### Screening of crystals of space group Pm-3m that contain nitrogen for a target Drude plasma energy

The question is which of 10 crystals of space group Pm-3m that contain nitrogen has a Drude plasma energy of 3.770 eV, within 0.050 eV. The Drude plasma energy is calculated for one candidate at a time with PBE in VASP.

Earlier calculations provide the volume per atom for all candidates. These values are collected below.

```
candidate  volume per atom (Å³)
Sc3InN                    17.91
Fe3RhN                    11.33
Ca3GeN                    22.44
CdNi3N                    11.51
Fe3PdN                    11.49
YSc3N                     20.05
Fe3NiN                    10.76
Sc3AlN                    17.27
CdCo3N                    11.37
V3CdN                     13.00
```

Among crystals of space group Pm-3m that contain nitrogen, a larger volume per atom has mostly gone with a lower Drude plasma energy in earlier results, and the choice is made accordingly.

The search begins with Sc3AlN. Its Drude plasma energy is 2.991 eV. The result falls short of the target. The next candidate is therefore Fe3NiN, whose volume per atom is smaller at 10.76 Å³. Its result is 3.752 eV. The crystal sought has thereby been found, after two runs in total.